The pressure is varied until the Fermi velocity of Ni (bcc), calculated with PBEsol in Elk, lies within 0.01 ×10⁵ m/s of 2.90 ×10⁵ m/s. These calculations use structures previously relaxed with LDA. The choice is limited to 0, 2.5, 5 and 10 GPa, since runs are possible only there.

The first run, at 2.5 GPa, gives 2.94 ×10⁵ m/s. The result lies above the target, and one run cannot tell which way to move. Trying 0 GPa gives 2.90 ×10⁵ m/s. That is close enough to 2.90 ×10⁵ m/s. The search needed two runs in all.